At which strain along [100] under uniaxial stress does the volume per atom of AlGa5As3P3 (Cm) reach 22.37 Å³, within 0.02 Å³? We answer this with PET-OMat-S calculations in UPET 0.3.1. The accessible settings are restricted to -2, -1, 0, +1 and +2 %.

We begin at 0 % and obtain 22.27 Å³. The current value is too low, and stretching a crystal usually gives it more volume. The search therefore moves to +2 %, with 22.46 Å³. The last two results, joined by a straight line, meet the target near +1.1 %. At +1 %, the closest available setting, the value is 22.36 Å³. This is within tolerance of the target, and no further runs are needed.